So for ZrTaSiC (R3m), we're looking for the pressure where the mean nearest-neighbour distance comes out at 2.3066 Å, within 0.0020 Å. The runs are PET-OMAD-S, done in UPET. We can't pick any setting we like. We can run at 0, 4, 8 and 16 GPa, and only there.

First run: 0 GPa. Result: 2.3341 Å.

Our value is too high. Because pressure usually brings the atoms closer together, the next step is 8 GPa. It gives 2.3074 Å. Close enough to 2.3066 Å. We can stop.